### Reaching a target mean nearest-neighbour distance in YAl7N8 (P4/mmm) through the pressure

The question is at which pressure the mean nearest-neighbour distance of YAl7N8 (P4/mmm) reaches 1.9685 Å, within 0.0004 Å. I answered it with PET-OMAD-S calculations in UPET. Only 0, 1.5, 3 and 4.5 GPa are available as settings for the runs.

The first run is at 1.5 GPa and gives 1.9740 Å. So far the value is too high. The next setting follows from the fact that pressure usually brings the atoms closer together, which points to 4.5 GPa. Its result is 1.9687 Å. That result is within the tolerance of the target, which ends the search.